The question here is at which biaxial strain in the (100) plane the volume per atom of Ag2CO3 (P2_1/m) reaches 12.641 Å³, within 0.030 Å³. It is answered with vdW-DF-C09 calculations in SIESTA. Calculations for this entry are available only at 0, +1.5, +3 and +4.5 %.

A first calculation at 0 % returns 12.018 Å³. Given that stretching a crystal usually gives it more volume, a result that is too low calls for a move toward +1.5 %. The run there gives 12.196 Å³. By a linear estimate from the last two runs, the target should lie near +5.3 %. Using the closest available setting, +4.5 %, gives 12.648 Å³. The result lies within the allowed deviation from the target, so the search ends after three runs.

Below, the same runs are set out one per row, following the order in which they were made.

```
strain (%),volume per atom (Å³)
0,12.018
1.5,12.196
4.5,12.648
```